Picking a crystal from crystals that contain antimony by its band gap

Which of 11 crystals that contain antimony had a band gap of 1.24 eV, within 0.06 eV? To find out, we calculated the band gap of one candidate at a time, using HSE06 in PySCF. Before these calculations, the crystal structures had been relaxed with PBEsol. For every candidate, the mean atomic mass was known in advance. It is given in the table below.

```
candidate              mean atomic mass (u)
AlInSbAs (P3m1)                        84.6
KSbF6 (Fm-3m)                          34.4
NbFeSb (half-Heusler)                  90.2
In4SbAs2P (P3m1)                       95.2
Al4SbAs3 (P-43m)                       56.8
GaTlSb2 (P-4m2)                       129.4
In2SbP (R3m)                           95.6
Al4SbP3 (P-43m)                        40.3
In4Sb3P (P-43m)                       106.9
AlIn2SbP2 (Imm2)                       73.4
InAlSb2 (I-42d)                        96.3
```

Our choice was guided by earlier results for crystals that contain antimony. In those, a higher mean atomic mass had mostly come with a smaller band gap.

1. The search started with KSbF6. The calculation gave 7.46 eV.
2. The last value was too high, so we looked for a higher mean atomic mass. With 106.9 u, In4Sb3P fit, and it gave 0.24 eV.
3. A straight line through the last two results gave about 96.9 u for the mean atomic mass we needed. The closest candidate still available was InAlSb2, at 96.3 u, and it gave 1.24 eV.

The value lay within the tolerance, so this crystal was the one, and the search was complete after three runs.